The aim is to find, among 12 crystals of four elements, one with a maximum zone-centre phonon frequency without LO shift of 829.5 cm⁻¹ to within 30.0 cm⁻¹. Candidates are calculated one after another using PBEsol in VASP 6.6.1. For each candidate, the mean nearest-neighbour distance is known from earlier calculations and is given here.

| candidate | structure | mean nearest-neighbour distance (Å) |
|---|---|---|
| Cd3SnTeSe3 | P3m1 | 2.70 |
| AlCd2AuSe4 | I-42m | 2.49 |
| Bi3SbTe3S3 | Cm | 2.81 |
| Sr2TaInO6 | I4/m | 2.12 |
| Mg4CdSe3S2 | I-4m2 | 2.51 |
| NbAlNiRu | P4mm | 2.56 |
| LaSc2BiO6 | R3 | 2.12 |
| Zn2InPN4 | I-4 | 1.82 |
| BeCdNCl | P3m1 | 1.88 |
| AlGaIn2Se6 | P-6m2 | 2.57 |
| Sc2TiSnO7 | Cm | 1.91 |
| NaCuSnN2 | P-4m2 | 2.24 |

Among crystals of four elements, a larger mean nearest-neighbour distance has mostly gone with a lower maximum zone-centre phonon frequency without LO shift in earlier results. The choice of candidate follows this.

First in line is NaCuSnN2. Its calculated maximum zone-centre phonon frequency without LO shift is 422.2 cm⁻¹.

Since the result falls short of the target, the next candidate is Zn2InPN4, with a smaller mean nearest-neighbour distance of 1.82 Å. Its result is 847.1 cm⁻¹.

Since its value falls within the tolerance, this crystal is the one sought.